Which of 16 films with (10-10) faces has an electron affinity of 4.42 eV, within 0.10 eV? The electron affinity is calculated with r2SCAN in VASP 6.6.1, one candidate at a time. The geometries come from an earlier relaxation with PBE. The table below shows each candidate's band gap, as found in earlier calculations.

| candidate | crystal structure | film | band gap (eV) |
|---|---|---|---|
| Sc2InN3(10-10) | P-3m1 | 11.3 Å | 0.45 |
| SiC(10-10) | P6_3mc | 10.7 Å, H-capped | 2.96 |
| AlN(10-10) | wurtzite | 16.3 Å | 3.20 |
| ZnSe(10-10) | – | 10 Å, Se at the surface | 2.14 |
| Sc2AlN3(10-10) | P-3m1 | 10.8 Å | 1.16 |
| HfTa2O6(10-10) | P-3m1 | 6.3 Å | 0.19 |
| K2Si2Pb2O7(10-10) | P-3 | 14.9 Å | 3.49 |
| AlGa2In3N6(10-10) | P31m | 15.2 Å | 0.99 |
| CaMgS2(10-10) | R-3m | 6.7 Å | 2.29 |
| Zn4SeS3(10-10) | – | 13 Å, Se at the surface | 2.19 |
| AlP(10-10) | wurtzite | 13.5 Å | 2.09 |
| AlIn2P3(10-10) | P-3m1 | 6.6 Å | 0.31 |
| BP(10-10) | wurtzite | 16.6 Å | 0.65 |
| TiTl2As2S6(10-10) | P-3 | 5.7 Å | 1.19 |
| InN(10-10) | wurtzite | 12.4 Å | 0.35 |
| CdTe(10-10) | wurtzite | 16.2 Å | 1.48 |

For films with (10-10) faces, earlier data suggest the band gap and the electron affinity mostly move in opposite directions: a larger band gap usually means a smaller electron affinity. This steers the search. First up is CaMgS2(10-10), which gives 3.00 eV. Below target. Next is BP(10-10), chosen for its smaller band gap (0.65 eV), and it gives 4.42 eV. That is a match, which ends the search after two runs.